Finding the pressure that gives AlPt (P2_13) a chosen longitudinal speed of sound

Our goal: tune the pressure until the longitudinal speed of sound of AlPt (P2_13) comes to 4.87 km/s, to within 0.02 km/s. Each run is a PET-OMAD-S calculation done in UPET. The list of possible settings is short: 0, 2.5, 5 and 7.5 GPa. Nothing outside that list can be run.

At 0 GPa, our first calculation comes out at 4.66 km/s.
Since the first run sat at one end of the range and its value was already too low, there is only one direction left to go. So we move to 2.5 GPa, which gives 4.77 km/s.
From the last two runs, a linear estimate says about 4.8 GPa. We go to 5 GPa, as close as we can get, and the result is 4.88 km/s.
That is within the tolerance, and the search stops after three runs.